For SiGe (Pmma), the task is to locate the pressure that gives a band gap of 0.472 eV, with a tolerance of 0.010 eV. The runs are done with SCAN in GPAW. We cannot choose the setting freely, because runs are possible only at 0, 1.5, 3 and 6 GPa.

The first run, at 0 GPa, gives 0.557 eV. Since the first run, made at the end of the range, gave a value that was too high, every setting that could lower it lies on the same side. We take 1.5 GPa next and find 0.530 eV. From a straight line through the two latest points, the target should lie near 4.7 GPa. The closest setting available, 6 GPa, yields 0.439 eV. A linear estimate based on the last two runs places the target at roughly 4.4 GPa. At 3 GPa, the closest setting we can use, the result is 0.502 eV. Since 3 GPa and 6 GPa are adjacent settings and the target of 0.472 eV lies between their results, the search cannot be refined any further. Neither result is within the tolerance. We report 3 GPa as the closer one, with 0.502 eV. Drawing a straight line between the two results, the target would be reached at about 4.4 GPa.